**Tuning the mean nearest-neighbour distance of TaNb (Cmmm) by thickness of a film with (010) faces**

For TaNb (Cmmm), the thickness of a film with (010) faces is sought that gives a mean nearest-neighbour distance of 2.7753 Å, with a tolerance of 0.0002 Å. All runs use PET-OMAD-S in UPET 0.3.1. Only the settings 7, 9.3, 11.6 and 13.9 Å are available for the calculations.

First setting: 11.6 Å. Result: 2.7759 Å. Above target, direction unknown. Second run at 7 Å: 2.7676 Å.

Between 7 Å and 11.6 Å the result passes the target. The intermediate setting 9.3 Å gives 2.7753 Å. This is within the tolerance, and the search ends.